**Setting the mean nearest-neighbour distance of YB2 (P6/mmm) by varying the strain along [11-20] under uniaxial stress**

Which strain along [11-20] under uniaxial stress gives YB2 (P6/mmm) a mean nearest-neighbour distance of 2.1464 Å, within 0.0020 Å? We address this with PBEsol calculations in SIESTA. Calculations are available only at -3, -2, -1 and 0 %.

The initial setting is 0 %. It yields 2.1599 Å. The current result is too high. It is known that stretching a crystal usually moves its atoms apart. This points to -1 %, which yields 2.1471 Å. With this result inside the tolerance, the search stops.